We sought the biaxial strain in the (11-20) plane at which the strain normal to the plane of CrAuTe2 (P-3m1) reaches -2.7 %, within 0.3 %, using PBE calculations in VASP 6.6.1. Within this study, runs can be made at -2, -1, +1 and +2 % and at no other setting.

We started at +1 %, which gives -1.3 %. At this stage the result was too high. It is known that a crystal that is stretched in a plane usually gets thinner across it, so +2 % was chosen next, giving -2.5 %. This lies within the tolerance, and the search for -2.7 % ended after two runs.